Identifying a crystal with a specified mean nearest-neighbour distance among crystals that contain indium

This section reports on a search among 14 crystals that contain indium for one with a mean nearest-neighbour distance of 2.298 Å, with a tolerance of 0.030 Å. Each candidate is calculated in turn with PBEsol in VASP. The table below gives the known mean atomic mass for every candidate.

<table>
<tr><th>candidate</th><th>structure</th><th>mean atomic mass (u)</th></tr>
<tr><td>Ca2VInO6</td><td>P4/mmm</td><td>34.2</td></tr>
<tr><td>Ga2InSb3</td><td>C222_1</td><td>103.3</td></tr>
<tr><td>In2Pb</td><td>antifluorite</td><td>145.6</td></tr>
<tr><td>InFeCo2</td><td>P4/mmm</td><td>72.1</td></tr>
<tr><td>Sc2GaInN4</td><td>P4mm</td><td>41.3</td></tr>
<tr><td>Ga4InSbN4</td><td>R3m</td><td>57.1</td></tr>
<tr><td>AlIn5N6</td><td>P3m1</td><td>57.1</td></tr>
<tr><td>YInN2</td><td>C2/m</td><td>57.9</td></tr>
<tr><td>Sr3InN3</td><td>P6_3/m</td><td>60.0</td></tr>
<tr><td>In3Cu</td><td>P6_3/mmc</td><td>102.0</td></tr>
<tr><td>InIO3</td><td>P6_3</td><td>57.9</td></tr>
<tr><td>Ga3InAs2P2</td><td>Pmm2</td><td>67.0</td></tr>
<tr><td>In2AsP</td><td>P-4m2</td><td>83.9</td></tr>
<tr><td>AlInO2</td><td>I4mm</td><td>43.4</td></tr>
</table>

Within crystals that contain indium, earlier results suggest that the mean nearest-neighbour distance is mostly larger where the mean atomic mass is higher. The candidates are chosen with this in mind.

1. The first candidate is In2Pb, whose mean nearest-neighbour distance comes out as 3.139 Å.
2. Since the value exceeds the target, the next candidate was chosen with a lower mean atomic mass. This is InFeCo2, at 72.1 u, and the result was 2.497 Å.
3. A linear estimate from the last two results suggests a mean atomic mass of roughly 49.3 u. The closest remaining candidate is AlInO2, with 43.4 u, whose calculation yielded 1.983 Å.
4. From a linear estimate through the last two points, a mean atomic mass of about 61.0 u is expected to meet the target. Sr3InN3, with 60.0 u, lies closest, and it gave 2.318 Å.

This identifies the crystal sought, and no further candidates need to be examined.